Search over biaxial strain in the (010) plane for a specified minimum direct gap of HfO2 (Pca2_1)

The aim is to establish, by WC calculations in SIESTA 5.4.2, the biaxial strain in the (010) plane at which the minimum direct gap of HfO2 (Pca2_1) equals 4.409 eV to within 0.006 eV. Calculations can only be run at the following settings: 0, +0.8, +1.6 and +2.4 %.

We began at 0 %, which gives 4.511 eV. Because the first setting was at the edge of the range and its value was too high, the remaining settings all lie in one direction. +0.8 % follows and returns 4.459 eV.

A straight line through the last two runs reaches the target at about +1.57 %. The nearest available setting is +1.6 %, which gives 4.413 eV. This meets the target of 4.409 eV within tolerance. The search is complete after three runs.

The table below lists each run in turn, from first to last.

```
strain (%)  minimum direct gap (eV)
0                             4.511
0.8                           4.459
1.6                           4.413
```